**Looking through crystals that contain cadmium for a suitable band gap**

The question here is which of 13 crystals that contain cadmium has a band gap of 2.02 eV, within 0.20 eV. The band gap is calculated one candidate at a time with HSE06@PBE in GPAW 26.7.0. The crystal structures used here had been relaxed beforehand with a different method, PBEsol. The table below lists the known mean atomic mass for each of the candidates.

```
candidate          mean atomic mass (u)
CdPdF6 (R-3)                       41.6
CdPb3F8 (Pm-3m)                    73.8
MgCdHgTe3 (P3m1)                  120.0
Cd3HgTe4 (P-4m2)                  131.0
Cd4HgTe5 (Imm2)                   128.8
K2CdH4 (I4/mmm)                    27.8
Zn3Cd3SeS5 (Cm)                    64.4
Zn3CdSeS3 (P3m1)                   60.5
Mg3ZnCd2Te6 (Cm)                   94.1
Cd4TeSeS2 (P-4m2)                  90.0
Zn2CdO3 (P31m)                     48.5
Mg2CdGe3O6 (Cm)                    39.6
Cd3Se3O10 (P2_1)                   45.9
```

Among crystals that contain cadmium, the band gap has mostly been found to decrease as the mean atomic mass becomes higher in earlier results, so this helped decide which candidate to try next.

The search starts with Cd4HgTe5, which gives 1.11 eV. The result lies below the target, so MgCdHgTe3 is tried next, as its mean atomic mass is lower (120.0 u). It gives 1.09 eV. Here the rule of thumb fails, because the result for MgCdHgTe3 moved away from the target. The mean atomic mass alone does not decide the outcome, so the search continues. Since the result is below the target, a crystal with a lower mean atomic mass is chosen next. This is Mg3ZnCd2Te6, whose mean atomic mass is 94.1 u, and it gives 2.16 eV. Since this lies within the tolerance, this crystal is the one being searched for.